At which share of Co replaced by In does the volume per atom of LiCoO2 (R-3m) reach 8.213 Å³, within 0.200 Å³? Calculations with PBE+U in the unnamed code are used to find out. Runs can be done only at 0, 33.3, 66.7 and 100 %, and at no other settings.

First up is 100 %, giving 11.299 Å³.

Run one used an extreme setting, and its value was too high. That leaves settings on one side only, and 33.3 % comes next, giving 9.303 Å³.

That moved in the right direction, though not far enough. Going on to 0 % gives 8.253 Å³.

Close enough to 8.213 Å³, so no further runs are needed.

For reference, the runs described so far are collected below in the order in which they were made.

| share replaced (%) | volume per atom (Å³) |
|---|---|
| 100 | 11.299 |
| 33.3 | 9.303 |
| 0 | 8.253 |